Calculations with PET-OMat-S in UPET are used to track down the biaxial strain in the (010) plane at which the strain normal to the plane of ZrHf2TiO8 (Cmmm) comes to -0.5 %, allowing a margin of 0.1 %. Runs are available at -2.4, -1.2, +1.2 and +2.4 % and at no other settings.

The first run, at -2.4 %, gives 1.0 %. It is known that a crystal that is stretched in a plane usually gets thinner across it. Since the value found so far is too high, the search shifts accordingly to +1.2 %, where the result is -0.5 %. With that, the target of -0.5 % is met within the tolerance, and two runs turned out to be enough.